Among 16 films that contain silicon, the task is to find one with an electron affinity of 1.65 eV, within 0.10 eV. Candidates were run with r2SCAN in the unnamed plane-wave code, one by one.

The table lists the band gap of the candidates, as obtained in earlier calculations.

```
candidate         crystal structure                               film  band gap (eV)
CuSiAsS(11-20)                  R3m                              9.4 Å            0.4
Sr2HfSiO6(110)                Fm-3m                              8.2 Å            1.6
Si3Sn(010)                     Fmm2                    9.6 Å, H-capped            1.0
Sc2TiSiO7(010)                   Cm                              8.7 Å            4.4
Al8SiGeC4(11-20)                  –             7 Å, Ge at the surface            0.5
Y2Si2O7(110)                   C2/m                             16.3 Å            4.9
Cs2SiF6(110)                  Fm-3m                              9.4 Å            7.4
Si3SnCl(100)                      –  13 Å, H-capped, Cl at the surface            1.0
Cu2SiS3(100)                 Cmc2_1                             10.8 Å            1.8
Ag2SiSe3(100)                Cmc2_1                             12.0 Å            1.6
MgSiP2(110)                   I-42d                             16.2 Å            1.4
SiGe(001)                      C2/c                    7.2 Å, H-capped            1.2
Si3SnF(100)                       –   13 Å, H-capped, F at the surface            0.9
SiGe3Sn2(11-20)                P3m1                    4.2 Å, H-capped            2.0
MgSiN2(11-20)                  P3m1                             10.8 Å            2.1
ZnSiO3(11-20)                   R-3                              9.5 Å            3.6
```

Earlier data on films that contain silicon point the way here. Those with a larger band gap mostly show a smaller electron affinity.

1. A first calculation for Cu2SiS3(100) yields an electron affinity of 3.42 eV.
2. Since the value is too high, the next candidate should have a larger band gap. That is Y2Si2O7(110), at 4.9 eV, and it yields 1.68 eV.

That settles it. This crystal is the one looked for, after two runs in total.